We set out to find which pressure gives CdS (wurtzite) a lattice parameter a of 4.158 Å, within 0.005 Å, by calculating with PET-OMat-S in UPET. Only certain settings are open to the calculations here, namely 0, 1, 2 and 4 GPa.

The first run, at 0 GPa, gives 4.206 Å.

So far the value is too high. Since pressure usually shortens the lattice parameters, the next setting to try is 1 GPa, which gives 4.181 Å.

On a straight line through the last two points, the target falls at about 1.9 GPa. The closest setting we can use is 2 GPa, and it yields 4.158 Å.

This falls within the tolerance of the target, and the search ends after three runs.